Mean nearest-neighbour distance of Zr3Ag (Cu3Au type) as a function of biaxial strain in the (001) plane

Target: a mean nearest-neighbour distance of 3.0961 Å ± 0.0020 Å for Zr3Ag (Cu3Au type), by adjusting the biaxial strain in the (001) plane. Calculations: MACE-MPA-0, MACE. Runs are restricted to -1.5, -1, -0.5 and 0 %, and no other settings can be requested.

A first run at 0 % yields 3.1130 Å. So far the result is too high. It is known that stretching a crystal usually moves its atoms apart, so −0.5 % is the next setting to try. It gives 3.0974 Å. With this result inside the tolerance, the search is complete.